Search among crystals that contain sulfur for a given density of states near the Fermi level

Sought: which of 8 crystals that contain sulfur has a density of states near the Fermi level of 0.08 states/eV per atom, within 0.01 states/eV per atom. The density of states near the Fermi level is calculated with HSEsol in the unnamed plane-wave code, one candidate at a time.

Earlier calculations give the following values of mean nearest-neighbour distance for the candidates.

```
candidate  structure  mean nearest-neighbour distance (Å)
NiS        NiAs type                               2.3286
NbS        NiAs type                               2.4895
TaS        NiAs type                               2.4872
Ti2S        P6_3/mmc                               2.4317
Zr2S        P6_3/mmc                               2.6179
CdSnS2        P4/mmm                               2.7765
CdPbS2        P4/mmm                               2.8280
Hf2S        P6_3/mmc                               2.6023
```

Among crystals that contain sulfur, a larger mean nearest-neighbour distance has mostly gone with a lower density of states near the Fermi level in earlier results. The choice is guided by this.

For NiS, taken first, the density of states near the Fermi level is 0.47 states/eV per atom. Since the last value exceeds the target, a candidate with a larger mean nearest-neighbour distance is chosen. CdSnS2 (2.7765 Å) gives 0.14 states/eV per atom. Above target, so the next candidate has a larger mean nearest-neighbour distance: CdPbS2 at 2.8280 Å, giving 0.08 states/eV per atom. This crystal meets the target. The search was completed in three runs.